What biaxial strain in the (001) plane brings the band gap of ScNbPb2O6 (Amm2) to 2.570 eV, within 0.005 eV? This was settled by calculations with PBEsol, using VASP 6.6.1. Runs can only be carried out at the following settings: -2, -1, 0, +1 and +2 %.

The search was started at 0 %, where 2.656 eV was obtained. Too high a value was obtained, and one run does not show which way to go. A second run at +1 % gave 2.661 eV. The direction was wrong, so the search turned to the other side, to -2 %, which gave 2.573 eV. The target of 2.570 eV is met within the tolerance, so no further runs were needed.